**Selecting from crystals of space group P4mm by volume per atom**

We now ask which of 10 crystals of space group P4mm has a volume per atom of 21.9 Å³, within 0.7 Å³, calculating the volume per atom for one candidate at a time with PBE in the unnamed code. We already know the mean atomic mass of all the candidates, and it is given in the following table.

\begin{tabular}{lr}
\hline
candidate & mean atomic mass (u) \\
\hline
KF & 29.0 \\
Ni2Si & 48.5 \\
Al3NiSi & 33.5 \\
MgSi3N & 24.5 \\
Cd2BiO2 & 93.2 \\
Bi2Se3 & 131.0 \\
CrSiS & 37.4 \\
Ti2C5 & 22.3 \\
AlW3Mo & 134.9 \\
Ba5HfO2 & 112.1 \\
\hline
\end{tabular}

Earlier results for crystals of space group P4mm show that those with a higher mean atomic mass mostly have a larger volume per atom, and this guides our choice among the candidates.

1. For the first candidate, Bi2Se3, the volume per atom comes to 29.4 Å³.
2. Since the result is too high, Cd2BiO2 comes next. Its mean atomic mass of 93.2 u is lower. The calculation gives 21.8 Å³.

This crystal thus meets the target of 21.9 Å³ within the tolerance, and the search is complete after two runs.